**Search over biaxial strain in the (0001) plane for a target in-plane stress in CaMn4O8 (R-3m)**

We want to know the biaxial strain in the (0001) plane at which CaMn4O8 (R-3m) has an in-plane stress of 3.04 GPa, to within 0.30 GPa. The runs below were done with PBEsol in Quantum ESPRESSO. Results can be looked up for the settings -1, -0.5, +0.5 and +1 %, but not for any intermediate setting.

A first calculation at +0.5 % yields 1.58 GPa.

The value so far is too low. Since more stretching needs more tensile stress, the next run moves to +1 %, which gives 3.10 GPa.

This is within the tolerance, so the search stops here.